Task: find which of 10 crystals of three elements had a formation energy of -2.4000 eV/atom, within 0.1000 eV/atom. The formation energy was calculated with RPBE in SIESTA 5.4.2, one candidate at a time.

For each candidate the mean nearest-neighbour distance had been calculated before. The table gives these values.

```
candidate	structure	mean nearest-neighbour distance (Å)
Al3InO6	R3	1.925
Ta3SbO10	Pmm2	1.957
Al2PN	R3m	2.053
SrLa2In	Heusler	3.636
InNi2Sb	Pmn2_1	2.618
RbNiF3	cubic perovskite	2.269
BaAuBi	P6_3/mmc	3.203
CuAg3Au8	C222	2.727
ZrW2Mo	P2/m	2.782
TaCo2Rh	P4/mmm	2.651
```

Guide for the choice: in earlier results for crystals of three elements, those with a larger mean nearest-neighbour distance mostly also had a higher formation energy.

1. A first calculation on CuAg3Au8 gave a formation energy of 0.1442 eV/atom.
2. Above target, so the search went to Al3InO6, whose mean nearest-neighbour distance of 1.925 Å is smaller. Result: -2.4066 eV/atom.

Its result lay within the tolerance, so this was the crystal looked for. The search ended after two runs.